The question is at which pressure the mean nearest-neighbour distance of MoN (NiAs type) reaches 2.1643 Å, within 0.0009 Å. I answer it with PBE calculations in the unnamed plane-wave code. The set of settings I can compute is fixed to 0, 2.5, 5, 7.5 and 10 GPa, and no other setting can be checked.

I start at 0 GPa. The result is 2.1784 Å.

So far the value is too high. It is known that pressure usually brings the atoms closer together. I therefore choose 5 GPa as the next setting and obtain 2.1687 Å.

A straight line through the last two runs reaches the target at about 7.3 GPa. The nearest available setting is 7.5 GPa, which gives 2.1641 Å.

With this the target is met, and I close the search after three runs.